Finding the strain along [11-20] under uniaxial stress that gives Al3Ga2In3N8 (P3m1) the wanted transverse strain

We're searching for the strain along [11-20] under uniaxial stress that gives Al3Ga2In3N8 (P3m1) a transverse strain of 0.634 %, plus or minus 0.070 %, by running SevenNet-0 in SevenNet at several settings. We can only run the calculation at a fixed set of settings, namely -2.4, -1.2, +1.2 and +2.4 %.

Starting at +1.2 %, the result is −0.349 %. The value so far is too low. We know that a crystal that is stretched in one direction usually shrinks across it, so the next setting should lie on the side that corrects this. That points to −2.4 %, which gives 0.683 %.

That is within the tolerance, so the search ends here, after two runs. If we interpolate between the runs, exactly 0.634 % would come at about −2.23 %.